# Searching crystals that contain indium for a chosen volume per atom

The task: find, among 13 crystals that contain indium, a crystal whose volume per atom equals 10.983 Å³ to within 0.900 Å³. PBE calculations in the unnamed code handle one candidate at a time. Each candidate comes with a known mean atomic mass, listed below.

| candidate | mean atomic mass (u) |
|---|---|
| Al2In6AsN7 (Cm) | 57.24 |
| ScAl2InO6 (R3) | 30.97 |
| Lu4NbInO10 (Cc) | 66.72 |
| In3Sn (I4/mmm) | 115.79 |
| TiInO3 (cubic perovskite) | 42.14 |
| AlGa3In4O12 (R3) | 44.37 |
| Ga3InAs4 (P3m1) | 77.96 |
| Ga3InBi4 (Cm) | 144.99 |
| In4Ag (I4/mmm) | 113.43 |
| LiInTe2 (R3m) | 94.24 |
| Al5In3As2P6 (C2) | 50.94 |
| InGaZnO4 (R3m) | 44.85 |
| GaInBiP (R3m) | 106.12 |

Among crystals that contain indium, a higher mean atomic mass mostly goes with a larger volume per atom, according to earlier results. This guides our choice of candidates. Ga3InAs4 comes first. Its volume per atom is 25.191 Å³. The value lies above the target, so the next candidate has a lower mean atomic mass: ScAl2InO6 at 30.97 u, giving 10.295 Å³. With this the target 10.983 Å³ is reached, and this crystal is our answer. The search uses two runs.